# Matching a wanted shear modulus within crystals that contain antimony

Goal: find, among 8 crystals that contain antimony, one with a shear modulus of 57.0 GPa (±1.0 GPa). Each candidate is calculated in turn with MACE-MPA-0 in MACE 0.3.16. Earlier calculations give the mean nearest-neighbour distance of each candidate:

```
candidate	mean nearest-neighbour distance (Å)
Al3In2Sb4As (Imm2)	2.6735
Ga6Sb3As2P (P31m)	2.4926
NiSbO3 (R3)	2.0564
Y2Mg3Sb4 (P-43m)	2.9648
Ga4Sb3P (P-43m)	2.5135
Bi3SbPClO4 (Cm)	2.3237
Ni6Sn2BiSb (Pmm2)	2.5203
Ga2In5Sb7 (R3m)	2.7874
```

Going by past results for crystals that contain antimony, those with a larger mean nearest-neighbour distance mostly show a lower shear modulus, and the candidate is chosen accordingly.

The first candidate is Ga4Sb3P, with a shear modulus of 28.0 GPa. Too low. A smaller mean nearest-neighbour distance should help, so the next candidate is NiSbO3, with a mean nearest-neighbour distance of 2.0564 Å. It gives 57.5 GPa. It matches 57.0 GPa, which ends the search after two runs.